**Finding the strain along [0001] under uniaxial stress that gives CdHgSeS (R3m) a desired mean nearest-neighbour distance**

The question here is at which strain along [0001] under uniaxial stress the mean nearest-neighbour distance of CdHgSeS (R3m) reaches 2.566 Å, within 0.001 Å. Calculations with PET-OMAD-S in UPET are used to answer it. Calculations are available only at the following settings: 0, +0.8, +1.6 and +2.4 %.

The search opens with a run at 0 %, which gives 2.556 Å. With the result too low, we can rely on a simple physical fact: stretching a crystal usually moves its atoms apart. The setting that this suggests next is +1.6 %, and it gives 2.563 Å. The last two runs, joined by a straight line, suggest about +2.29 %. We therefore try +2.4 %, the nearest available setting, which gives 2.567 Å. The result lies within the tolerance of the target value, so no further runs are needed.